Matching a set density: survey of crystals that contain tellurium

The task is to find which of 12 crystals that contain tellurium has a density of 7.83 g/cm³, to within 0.20 g/cm³. The density is calculated for one candidate at a time with AM05 in VASP 6.6.1.

The mean atomic mass of each candidate is already known and is listed below.

\begin{tabular}{lrr}
\hline
candidate & structure & mean atomic mass (u) \\
\hline
MgTe & wurtzite & 76 \\
CoPd3Te2S2 & P3m1 & 87 \\
WTe2 & Pa-3 & 146 \\
ZrSn3Te8 & R-3m & 122 \\
LiAlTe2 & R3m & 72 \\
MoTe2 & Pa-3 & 117 \\
Zn4TeSe2S & Pm & 72 \\
GaInTeS & Pm & 86 \\
CdHg3Te4 & P-43m & 153 \\
MnTe & NiAs type & 91 \\
AlTe & rock salt & 77 \\
Ge2TeSe & P4/mmm & 88 \\
\hline
\end{tabular}

For crystals that contain tellurium, previous results indicate that the density is mostly higher where the mean atomic mass is higher. The choice of the next candidate follows this trend. WTe2 was calculated first and gives 10.16 g/cm³. Being too high, this points towards a lower mean atomic mass. The candidate MoTe2, with a mean atomic mass of 117 u, gives 7.93 g/cm³. That identifies the crystal sought. The search is complete after two runs.